## Mean nearest-neighbour distance of NaLaTi2O6 (P4/mmm) as a function of shear strain between [100] and [001]

This section describes a search for the shear strain between [100] and [001] that brings the mean nearest-neighbour distance of NaLaTi2O6 (P4/mmm) to 2.0852 Å, within a tolerance of 0.0007 Å. All runs used PBE in Quantum ESPRESSO. Only the settings 0, +1.8, +3.6 and +5.4 % are accessible in these calculations.

At 0 %, the first calculation yields 2.0980 Å. Because the first run was made at an extreme setting and its value came out too high, the search can move in one direction only. With +3.6 %, the result is 2.0910 Å. The linear estimate based on the last two runs is about +6.6 %. At +5.4 %, the nearest setting available, the result is 2.0848 Å. This is within the tolerance of the target, and the search ends here.